**Which of the crystals that contain gallium has the wanted band gap**

There are 10 crystals that contain gallium to choose from. We want one with a band gap of 0.98 eV, give or take 0.10 eV. We calculate one candidate at a time with LDA in VASP. We already have the mean nearest-neighbour distance for each candidate from earlier calculations. Here they are.

```
candidate,structure,mean nearest-neighbour distance (Å)
AlGa2In3P6,Cm,2.3848
Al2GaInSe6,R3,2.5242
Ga2CdTe4,I-4,2.6370
ScAlGaN3,P3m1,2.0894
ScGa3,Cu3Au type,2.8278
LiGaO2,P6_3/mmc,1.8054
Ga3InSb4,R3m,2.6420
Ga3InO6,R3,1.9401
Ga3In2As3P2,R3m,2.4333
CrGa4Fe2WGe4,I-42m,2.4795
```

Among crystals that contain gallium, a larger mean nearest-neighbour distance mostly goes with a smaller band gap. This is known from earlier results. It guided my choice.

The search begins with Ga3In2As3P2. Its band gap is 0.41 eV. That value is too low. We move to a smaller mean nearest-neighbour distance and take ScAlGaN3, whose mean nearest-neighbour distance is 2.0894 Å. The result is 1.22 eV. The value is too high, so the next crystal needs a larger mean nearest-neighbour distance. We try AlGa2In3P6 (2.3848 Å) and get 1.04 eV. It meets the target within the tolerance. The search needed three runs to find this crystal.